This part of the report searches for the biaxial strain in the (001) plane that gives Nb2P5 (Pnma) a density of 4.97 g/cm³, within 0.01 g/cm³, based on calculations with PBE in GPAW. Only the settings -1, -0.5, 0, +0.5 and +1 % were available for the runs.

The search begins at 0 %, where the result is 5.05 g/cm³. Physics gives a clear hint here: stretching a crystal usually lowers its density. With the value too high, the next setting to try was +0.5 %, and it produced 5.01 g/cm³. From a linear estimate based on the last two runs, the target should be reached at about +1.00 %. Running at the nearest available setting, +1 %, gives 4.97 g/cm³. Since this result lies within the tolerance, the search was complete after three runs.

The table below lists all of the runs described above, in the order in which they were carried out.

| strain (%) | density (g/cm³) |
|---|---|
| 0 | 5.05 |
| 0.5 | 5.01 |
| 1 | 4.97 |